# Search among crystals that contain tungsten for a prescribed density of states near the Fermi level

Which of 14 crystals that contain tungsten has a density of states near the Fermi level of 0.819 states/eV per atom within 0.020 states/eV per atom? To answer this, the density of states near the Fermi level was calculated candidate by candidate using PBE in CP2K.

For each candidate, the volume per atom is available from earlier calculations and is given in the following table.

```
candidate,structure,volume per atom (Å³)
Li2Cu2WS4,I-42m,18.35
WP,zinc blende,19.89
Hf2PtWSi4,Pm,16.35
TaNbWMoN4,Pmm2,10.60
IrWO6,P4/mmm,13.51
VWSi4,P4/mmm,13.21
NbWCN,Pmm2,10.79
AlW2N3,Immm,9.57
Ti3WSi4,Pmmm,14.68
TiWN2,P3m1,11.91
NiPtW,Imm2,14.04
Ta2Nb2WGe5,R-3m,18.03
TiGa6W,C2/m,15.65
WMo,Imma,15.99
```

Earlier results for crystals that contain tungsten show that those with a larger volume per atom mostly have a higher density of states near the Fermi level. This trend guided the choice of candidates.

1. Starting with TaNbWMoN4, the density of states near the Fermi level comes out as 0.406 states/eV per atom.
2. This is below the target, so a crystal with a larger volume per atom was chosen next: NiPtW, whose volume per atom is 14.04 Å³. It gives 0.601 states/eV per atom.
3. A straight line through the last two results puts the target at a volume per atom of about 17.89 Å³. Of the remaining candidates, Ta2Nb2WGe5 (18.03 Å³) comes nearest and gives 0.736 states/eV per atom.
4. Too low. Moving to a larger volume per atom, the next candidate is Li2Cu2WS4 (18.35 Å³), which yields 0.822 states/eV per atom.

This crystal meets the criterion, and the search stops here.